One candidate at a time, the formation energy of 14 crystals that contain hafnium is calculated with PBE in GPAW until one lies within 0.0900 eV/atom of −1.3074 eV/atom.

Each candidate's mean nearest-neighbour distance, known from earlier calculations, appears in the following table.

```
candidate,structure,mean nearest-neighbour distance (Å)
ZrHfSnS6,P3m1,2.642
ZrHfSi2O8,Cmm2,1.853
Zr2HfSiO8,I-4,1.899
Hf3TiO8,P4/mmm,2.174
Zr3Hf3Ti2O16,C2,1.984
Zr3HfSe8,Pmmm,2.789
Hf3NbO8,Cmmm,2.185
HfNb3N4,Pm-3m,2.223
Hf2TiC3,P-3m1,2.268
Sr2HfTiO6,P4/mmm,2.164
Zr2HfNbO8,P-4m2,2.065
HfTa2NbSi4,Pmm2,2.665
ZrHfS4,Pmmn,2.545
Hf2SiN4,Cc,1.890
```

Among crystals that contain hafnium, a larger mean nearest-neighbour distance has mostly gone with a higher formation energy in earlier results. The choice of candidates follows this trend. First in line is Sr2HfTiO6, whose formation energy is −3.1864 eV/atom. With the result too low, HfTa2NbSi4 is chosen for its larger mean nearest-neighbour distance of 2.665 Å. It yields −0.3217 eV/atom. From a linear estimate through the last two results, the target lies near a mean nearest-neighbour distance of 2.493 Å. The closest remaining candidate is ZrHfS4, at 2.545 Å, which gives −1.3359 eV/atom. Thus the crystal being looked for is found after three runs.